We want the pressure at which WMoO6 (P4/nmm) has a lattice parameter c of 7.794 Å, give or take 0.020 Å. The runs below use PBE in VASP 6.6.1. The choice is limited to 0, 2.5, 5 and 10 GPa, so any answer has to be one of those.

The first run, at 0 GPa, gives 8.149 Å. At this point the result is too high. The physics helps here: pressure usually shortens the lattice parameters. So 5 GPa is the sensible next step, and it returns 7.920 Å.

Fitting a straight line to the last two runs suggests 7.8 GPa. The closest setting on offer is 10 GPa, and the result is 7.803 Å. That meets the target within the tolerance, and the search ends here.